The aim is to find the biaxial strain in the (0001) plane at which GaInS2 (R3m) has a band gap of 0.552 eV to within 0.040 eV, using LDA in SIESTA. Calculations can only be run at the following settings: -2, -1, 0, +1 and +2 %.

A first calculation at 0 % yields 0.899 eV. Too high, but a single run gives no direction, so we added a run at −1 %. It gives 1.129 eV. That step went the wrong way, so we tried +1 %, on the other side, which gives 0.678 eV. The last two points, joined by a straight line, meet the target at about +1.6 %. We used +2 %, the nearest setting, which gives 0.473 eV. The search ends without a match. The results for +1 % and +2 %, which are neighbours, bracket 0.552 eV, yet both fall outside the tolerance. +2 % comes closest with 0.473 eV. Linear interpolation puts the target at about +1.6 %.

The full sequence of runs is set out below in the order in which they were made.

| strain (%) | band gap (eV) |
|---|---|
| 0 | 0.899 |
| −1 | 1.129 |
| 1 | 0.678 |
| 2 | 0.473 |